This page records a search among 8 crystals of space group P31m for a band gap of 0.50 eV, within 0.05 eV. Each candidate is calculated in turn with PBEsol in VASP. Values of mean nearest-neighbour distance, known for each candidate from previous calculations, are summarised in the following table.

```
candidate     mean nearest-neighbour distance (Å)
MgCd5O6                                    2.1013
Ga5InN6                                    1.9580
NiBi2                                      2.6401
AlIn2Si3C3N3                               1.8814
YIn5N6                                     2.1645
ZrMoC                                      2.1638
Ga3InBi2N6                                 2.0360
TaVCN                                      2.1295
```

For crystals of space group P31m, earlier results indicate that the band gap is mostly smaller when the mean nearest-neighbour distance is larger. This trend was applied when selecting candidates.

A first calculation for NiBi2 yields 0.00 eV.

The result is below the target. YIn5N6, whose mean nearest-neighbour distance is smaller (2.1645 Å), is calculated next, and 0.51 eV is obtained.

The target of 0.50 eV is met within the tolerance, so this crystal is the one that was looked for.